# Choice of the strain along [11-20] under uniaxial stress for a prescribed band gap of SiC (R3m)

At which strain along [11-20] under uniaxial stress does SiC (R3m) attain a band gap of 1.761 eV (tolerance 0.020 eV)? This is addressed with PBE calculations performed in VASP. Calculations are available only at the following settings: -3, -2, -1 and 0 %.

The first setting, 0 %, yields 1.856 eV. An extreme setting was tried first. Its result was too high, which leaves only the settings on one side of it. Of these, -2 % is run next and gives 1.644 eV. A straight line through the last two runs reaches the target at about -0.9 %. The nearest available setting, -1 %, gives 1.754 eV. With this result inside the tolerance, the search concludes after three runs.